The aim is to find the share of P replaced by As at which AlP (R-3m) reaches a lattice parameter b of 3.8856 Å, to within 0.0080 Å. We use LDA calculations, run in CP2K. The settings we can compute are limited to 0, 25, 50, 75 and 100 %.

The starting point is 100 %, with a result of 3.9882 Å. A first run at the outermost setting gave a value that was too high. The only way to go from there is toward the other end, so we tried 50 % next and got 3.9042 Å. That moved in the right direction, though not far enough. The next run is at 0 %, further on, and gives 3.8232 Å. The results at 0 % and 50 % bracket the target. We pick 25 %, between the two, and get 3.8639 Å. Between 25 % and 50 % the result crosses the target of 3.8856 Å, but there is no setting between them to try, and neither result is within the tolerance. The best we have is 50 %, at 3.9042 Å. A linear estimate puts the crossing near 38 %.